Here we have 12 crystals that contain germanium, and we look for one with a minimum direct gap of 0.726 eV, within 0.100 eV. The minimum direct gap is calculated for one candidate at a time with HSE06@PBE in GPAW. The crystal structures themselves come from an earlier relaxation with r2SCAN+rVV10, a separate method.

Before we start, the table shows the known mean atomic mass of every candidate.

```
candidate	structure	mean atomic mass (u)
Ge2OF2	C2/m	39.9
Ge3PbTe4	Pm	116.9
GeSnSe2	Pm	87.3
GeSnSeS	P2_1/m	75.6
GeBi3SbS7	P3m1	87.1
GeSb2Te3Se	Pm	111.1
GeSnSeS	Pm	75.6
Ge2SeS	Pm	64.1
Ge2Bi2Se5	P-3m1	106.5
GeSn3Se4	Pm	93.1
GeICl	Pnma	78.3
GeBiSbTe4	C2/m	130.5
```

Here is a helpful pattern from earlier results: among crystals that contain germanium, the minimum direct gap mostly falls as the mean atomic mass rises. So we let the mean atomic mass guide our choice. We start with GeSb2Te3Se. Its minimum direct gap comes out as 0.594 eV. Too low. So we look for a lower mean atomic mass and choose Ge2Bi2Se5, at 106.5 u. Its result is 0.773 eV. That is the crystal we wanted. The search ends here.